Screening crystals of space group Pnma by volume per atom

PBE+U calculations in VASP, one candidate at a time, are used to find which of 10 crystals of space group Pnma has a volume per atom of 9.7 Å³ to within 0.6 Å³. Known mean atomic mass of each candidate:

<table>
<tr><th>candidate</th><th>mean atomic mass (u)</th></tr>
<tr><td>NaVCrO4</td><td>27</td></tr>
<tr><td>NaNiCuO2</td><td>35</td></tr>
<tr><td>EuPtSn</td><td>155</td></tr>
<tr><td>LiFePO4</td><td>23</td></tr>
<tr><td>BaGdZn</td><td>120</td></tr>
<tr><td>EuPdSn</td><td>126</td></tr>
<tr><td>EuHoReB2</td><td>105</td></tr>
<tr><td>LiVBO4</td><td>19</td></tr>
<tr><td>EuNiSb</td><td>111</td></tr>
<tr><td>MnTlGeO4</td><td>57</td></tr>
</table>

The choice of candidates follows a trend seen earlier for crystals of space group Pnma. Those with a higher mean atomic mass mostly have a larger volume per atom.

NaNiCuO2 is calculated first and gives 12.6 Å³. Above target. Next is LiVBO4, with a lower mean atomic mass of 19 u: 9.5 Å³. This crystal meets the target within the tolerance. The search stops here.